Screening of crystals that contain cadmium for a target band gap

Which of 9 crystals that contain cadmium has a band gap of 1.25 eV, within 0.09 eV? Candidates are calculated one after another with HSE06, run in VASP. Structures were relaxed beforehand with LDA, not with the method used here. Each candidate's mean atomic mass is known from the start. The values are as follows.

```
candidate             mean atomic mass (u)
Cd2Hg3PbSe3S3 (P31m)                113.91
ZnCdSe2 (P-4m2)                      83.93
Cd3Te2Se (P3m1)                     111.90
CdHgSeS (P3m1)                      106.01
MgCdS2 (P3m1)                        50.21
CdTe (rock salt)                    120.00
MgZn3Cd2O6 (P3m1)                    45.10
ZnCd3Te2Se2 (Cmm2)                  101.97
Sc2CdS4 (I-4)                        47.22
```

Previous results for crystals that contain cadmium indicate that a higher mean atomic mass mostly comes with a smaller band gap. Candidates were chosen with this in mind. The first candidate is ZnCd3Te2Se2, with a band gap of 1.58 eV. The result is too high, so a crystal with a higher mean atomic mass is taken next: Cd3Te2Se, with 111.90 u. It gives 1.29 eV. The search is complete after two runs: Cd3Te2Se gives 1.29 eV.